### Finding the biaxial strain in the (001) plane that gives HfV2 (cubic Laves) a chosen in-plane stress

At which biaxial strain in the (001) plane does the in-plane stress of HfV2 (cubic Laves) reach 0.774 GPa, within 0.200 GPa? We answer this with calculations using SevenNet-0 in SevenNet. The calculations can be done only at -2, -1, +1 and +2 %.

We begin with -1 %. This gives -0.762 GPa. The last result was too low. The next step follows from the fact that more stretching needs more tensile stress. We therefore try +1 %. The run gives 0.830 GPa. The value lies within the tolerance. We stop after two runs.